Density of states near the Fermi level of Mo (bcc) versus thickness of a film with (110) faces: search for a target value

Runs with LDA in VASP 6.6.1 determine at which thickness of a film with (110) faces the density of states near the Fermi level of Mo (bcc) comes to 1.050 states/eV per atom, within 0.010 states/eV per atom. Only the settings 4.4, 8.8, 13.2 and 17.6 Å are accessible to the calculations.

A first run at 8.8 Å gives 0.944 states/eV per atom. This is too low, and one run does not show which way to go. A second run at 17.6 Å gives 0.765 states/eV per atom. That step led away from the target. Reversing to 4.4 Å gives 1.052 states/eV per atom. The result meets the target of 1.050 states/eV per atom within tolerance, so the search stops here, after three runs.

All runs described above, in the order performed:

| thickness (Å) | DOS within 0.2 eV of the Fermi level (states/eV per atom) |
|---|---|
| 8.8 | 0.944 |
| 17.6 | 0.765 |
| 4.4 | 1.052 |